## Finding the biaxial strain in the (0001) plane that gives GaN (wurtzite) a target volume per atom

This workflow looks for the biaxial strain in the (0001) plane that brings the volume per atom of GaN (wurtzite) to 12.450 Å³, with a tolerance of 0.060 Å³. The calculations use MACE-MPA-0 in MACE 0.3.16. Calculations are possible at 0, +1.5, +3 and +4.5 %. Settings in between these values are not covered.

At 0 %, the first calculation gives 11.675 Å³. So far the value is too low. It is known that stretching a crystal usually gives it more volume, and this points to +1.5 % as the next setting. The run there returns 11.969 Å³. A linear estimate from the last two results places the target near +4.0 %. The next run is therefore at +4.5 %, the closest setting available, and it gives 12.556 Å³. With the target between the values found at +1.5 % and +4.5 %, the search continues at +3 %, in between. The result is 12.262 Å³. At this point the search stops with no match. The results for +3 % and +4.5 % enclose the target of 12.450 Å³, but both lie outside the tolerance, and no setting exists between them. The closest result belongs to +4.5 %, which gives 12.556 Å³. A straight line through the two results meets the target at about +4.0 %.